Using PBEsol in VASP, I compute the formation energy of one candidate after another among 11 crystals that contain zinc until one is at -1.12 eV/atom to within 0.05 eV/atom.

From earlier calculations I already have the mean nearest-neighbour distance of each candidate:

| candidate | mean nearest-neighbour distance (Å) |
|---|---|
| Mg2ZnCd2Te5 (R3m) | 2.74 |
| Zn2AsI (P-6m2) | 2.69 |
| ZnCd2Te2Se (I-4m2) | 2.65 |
| MgZn4CdO6 (P3m1) | 1.99 |
| Lu6ZnSnC2 (P4/mmm) | 2.53 |
| TiZnBr6 (R-3) | 2.51 |
| MgZnCd2Te4 (Pmm2) | 2.71 |
| Sc2ZnCd (Heusler) | 2.95 |
| Zn2GePb2O8 (C2/m) | 1.96 |
| CaZnC2O6 (R-3) | 1.48 |
| Zn2Re2O7 (Fd-3m) | 1.99 |

For crystals that contain zinc, earlier results suggest that when the mean nearest-neighbour distance is larger, the formation energy is mostly higher as well. That guides my next pick. Candidate 1 is Lu6ZnSnC2. Result: -0.57 eV/atom. Too high. I moved to MgZn4CdO6, whose mean nearest-neighbour distance is smaller (1.99 Å), and got -1.59 eV/atom. That falls short, so I went to a larger mean nearest-neighbour distance with TiZnBr6 (2.51 Å): -1.12 eV/atom. That matches -1.12 eV/atom within tolerance, so I have my crystal.